A crystal with a chosen electronic permittivity from among crystals that contain hafnium

Which of 11 crystals that contain hafnium has an electronic permittivity of 2.3, within 0.2? Calculations with r2SCAN+D3(BJ) in the unnamed code answer this, one candidate at a time. As a starting point, the following table lists the minimum direct gap for each candidate, as known from earlier calculations.

```
candidate	structure	minimum direct gap (eV)
HfZnO3	R-3	4.9
La2MgHfO6	R-3	5.0
HfSiO4	I4_1/amd	6.4
Zr3HfO8	P-42m	4.8
HfSiSe4	I4_1/amd	1.3
HfGeO4	P6_3mc	5.2
HfZnF6	R-3	7.4
MgHfO3	R-3	5.6
HfSiS4	I4_1/amd	2.2
ZrHf2S6	P-3m1	1.8
HfCdO3	R-3	3.8
```

Earlier results for crystals that contain hafnium show that those with a larger minimum direct gap mostly have a lower electronic permittivity. This guides the choice among the candidates. We begin with MgHfO3, for which the calculation gives 3.7. This is too high, so a crystal with a larger minimum direct gap comes next: HfSiO4, whose minimum direct gap is 6.4 eV. It gives 3.7. Since the result exceeds the target, we turn to a larger minimum direct gap and take HfZnF6, with 7.4 eV, which gives 2.3. The value lies within the tolerance, so this is the crystal the search was meant to find.